Which of 10 films that contain indium has an ionisation energy of 5.12 eV, within 0.05 eV? To answer this, the ionisation energy was calculated for one candidate at a time with PBEsol in GPAW.

From earlier calculations, the band gap is already known for every candidate. These values are collected below.

| candidate | crystal structure | film | band gap (eV) |
|---|---|---|---|
| ScInO3(0001) | R-3 | 14.4 Å | 3.0 |
| Ga2In2Sb3As(11-20) | – | 9 Å, As at the surface | 1.0 |
| InAlSb2(11-20) | P3m1 | 8.9 Å | 1.0 |
| In2SbP(11-20) | – | 9 Å, Sb at the surface | 0.9 |
| RbIn3Au2Te6(101) | – | 8 Å, Au at the surface | 1.2 |
| Cs2InAgF6(110) | Fm-3m | 12.7 Å | 2.1 |
| GaIn3Sb2As2(010) | Cm | 6.6 Å | 0.2 |
| InBAs2(11-20) | R3m | 7.6 Å | 0.5 |
| AlInSe3(11-20) | R3c | 13.3 Å | 0.9 |
| InI(001) | Cmcm | 14.1 Å | 1.5 |

The choice of candidates was guided by earlier results for films that contain indium, in which those with a larger band gap mostly show a higher ionisation energy.

For ScInO3(0001), the first candidate, the result is 6.29 eV. Too high. A crystal with a smaller band gap is chosen, InI(001) (1.5 eV), and gives 5.12 eV. Hence this crystal is the one being looked for, and no further candidates need to be examined.